A hunt through crystals of space group R-3 for a given Debye temperature

The search covers 10 crystals of space group R-3. The goal is a Debye temperature of 166 K, within 10 K. One by one, candidates get a PBEsol calculation in the unnamed plane-wave code. Earlier calculations give the volume per atom of each candidate. The table lists them.

| candidate | volume per atom (Å³) |
|---|---|
| AlGaSe3 | 20.8 |
| La2CdSiO6 | 12.2 |
| HfZnO3 | 11.4 |
| LiTa2CuO6 | 10.7 |
| Ge | 20.5 |
| MgSnO3 | 11.3 |
| GaInO3 | 11.2 |
| Zr3CN | 14.6 |
| NbGaCl6 | 26.2 |
| MnNiC2O6 | 9.3 |

Earlier results for crystals of space group R-3 show a pattern. Those with a larger volume per atom mostly have a lower Debye temperature. This guides the choice of the next candidate.

The first candidate is LiTa2CuO6. Its Debye temperature comes out at 456 K. That is too high. So the next crystal should have a larger volume per atom. We pick AlGaSe3, with 20.8 Å³. It gives 272 K. The result is above the target. We turn to a crystal with a larger volume per atom: NbGaCl6, at 26.2 Å³. Its result is 165 K. This crystal is the one that was sought, and the search stops.